For YBi (rock salt), we vary the share of Bi replaced by Sb until the density matches 5.8 g/cm³ within 0.1 g/cm³. All runs use MACE-MPA-0 in MACE. The available settings are limited to 0, 25, 50, 75 and 100 %.

At 25 %, the first calculation yields 7.3 g/cm³. The value exceeds the target. To find the direction, we run a second calculation at 75 %, which gives 6.3 g/cm³. The last two runs define a straight line that meets the target at about 100 %. We therefore calculate at 100 %, the nearest option, which gives 5.8 g/cm³. The search therefore ends after three runs, since the result falls within the tolerance.

The table that follows gives each run described above, in chronological order.

| share replaced (%) | density (g/cm³) |
|---|---|
| 25 | 7.3 |
| 75 | 6.3 |
| 100 | 5.8 |